# The biaxial strain in the (001) plane that gives AlIn6Sb3As4 (Imm2) a chosen volume per atom

Calculations with PBE+D3(BJ), run in CP2K, were used to find the biaxial strain in the (001) plane that brings the volume per atom of AlIn6Sb3As4 (Imm2) to 30.743 Å³, allowing a deviation of 0.030 Å³. For this question the available runs cover -1, -0.5, 0, +0.5 and +1 % only.

The search begins at 0 %, where the result is 30.627 Å³. So far the result is too low. It is known that stretching a crystal usually gives it more volume, so +0.5 % is the natural next step, and it gives 30.759 Å³. The value is close enough to the target of 30.743 Å³, which ends the search after two runs. Exactly 30.743 Å³ would correspond, by interpolation between the runs, to about +0.439 %.